Which of 11 crystals of space group C2 has a band gap of 3.7 eV, within 0.1 eV? The band gap is calculated for one candidate at a time, with PBEsol in VASP 6.6.1.

From earlier calculations, we already have the mean nearest-neighbour distance for each candidate:

| candidate | mean nearest-neighbour distance (Å) |
|---|---|
| CrSiPb | 2.569 |
| ZrSi3O8 | 1.649 |
| In2Ag2TeS3 | 2.528 |
| Sc3Ga2InN6 | 2.171 |
| Zr3HfSi6Ge2 | 2.655 |
| SiGeSn2Se4S4 | 2.269 |
| MgZn3Si4O12 | 1.701 |
| Ta2Si3Ge | 2.557 |
| Ga2Cu2TeS3 | 2.317 |
| In2CdSe2S2 | 2.522 |
| Mg2Ag4GeSnSe8 | 2.518 |

The choice is guided by earlier results. In crystals of space group C2, a larger mean nearest-neighbour distance mostly comes with a smaller band gap.

Candidate one is ZrSi3O8. Its calculated band gap is 5.3 eV. Above target, so the search turns to a larger mean nearest-neighbour distance. MgZn3Si4O12 has 1.701 Å and gives 3.7 eV. The result matches 3.7 eV within the tolerance. The search among the crystals stops here.